The question addressed here is what biaxial strain in the (001) plane gives Zr5HfTi4Si6 (Amm2) a density of 5.90 g/cm³, allowing a deviation of 0.01 g/cm³. It is answered by calculations with PET-OMAD-S in UPET. Results can be obtained at 0, +1, +2 and +3 %, but not at intermediate or further settings.

The value obtained at 0 %, the starting point, is 6.06 g/cm³.

So far the value is too high. It is known that stretching a crystal usually lowers its density. The search therefore continues with +1 %, and the result is 5.98 g/cm³.

A straight line through the last two runs reaches the target at about +2.0 %. The nearest available setting, +2 %, gives 5.90 g/cm³.

As this lies within the tolerance around the target value, 5.90 g/cm³, the search stops here after three runs.